The question: at which share of Si replaced by Ge does the volume per atom of PtSi (Pnma) reach 15.2 Å³, within 0.1 Å³? We answer it with PBEsol calculations in VASP. The available settings are 0, 25, 50, 75 and 100 %. No other values can be run.

The first run is at 50 %. It gives 15.6 Å³. That is above the target. A single run cannot tell the direction, so we also try 0 %. It gives 14.9 Å³.

The linear estimate from the last two runs is about 21 %. We take 25 %, the closest available setting. The result is 15.2 Å³. The result lies within the tolerance, so the search is over.

The table lists all runs described above, in the order they were made.

| share replaced (%) | volume per atom (Å³) |
|---|---|
| 50 | 15.6 |
| 0 | 14.9 |
| 25 | 15.2 |